This search finds the biaxial strain in the (001) plane for which the strain normal to the plane of CoNi4Si10 (C2/m) equals 1.16 % within 0.10 %. Calculations: MACE-MPA-0, MACE. We can only run the calculations at -1, -0.5, +0.5 and +1 %.

Starting at +1 % yields -1.13 %. The current value is too low, and a crystal that is stretched in a plane usually gets thinner across it. We therefore try -0.5 % and get 0.59 %.

A straight line through the last two runs reaches the target near -1.00 %. The closest available setting is -1 %, which gives 1.20 %. The value is close enough. The search ends after three runs.

All runs described above are listed here in order.

```
strain (%)  normal strain (%)
1                       -1.13
-0.5                     0.59
-1                       1.20
```